This search finds the share of Mg replaced by Ca that gives MgSe (wurtzite) a lattice parameter b of 7.574 Å, within 0.070 Å. Each run is a MACE-MPA-0 calculation in MACE. Calculations are available only at 0, 25, 50, 75 and 100 %.

At 100 %, the first run yields 8.708 Å.
The opening run, at an extreme setting, gave too high a value. That leaves settings on a single side. Next is 75 %, with a result of 8.548 Å.
The step helped but did not reach the target. A run further on, at 50 %, yields 8.357 Å.
That moved toward the target but fell short, so the search continues to 0 %, which gives 7.382 Å.
The target lies between the results at 0 % and 50 %, so the next run is at 25 %. It gives 7.587 Å.
This is within the tolerance, so the search ends.
Exactly 7.574 Å would follow at about 23.4 %, by interpolation between the runs.